Sought: the strain along [010] under uniaxial stress that gives Ta2O5 (Cmmm) a minimum direct gap of 3.30 eV ± 0.01 eV. Method: r2SCAN. Program: VASP. Structures: relaxed with PBE prior to the calculations reported here. Calculations are available only at -2, -1, 0, +1 and +2 %.

The first run, at -1 %, gives 3.17 eV.

This is too low. The direction of the dependence is not yet known, so a second run is made at -2 %. It gives 3.12 eV.

The straight line through the previous two results meets the target at roughly +1.6 %, so the next run is at +2 %, the closest setting available. It gives 3.30 eV.

This satisfies the tolerance for the target value 3.30 eV, and the search ends after three runs.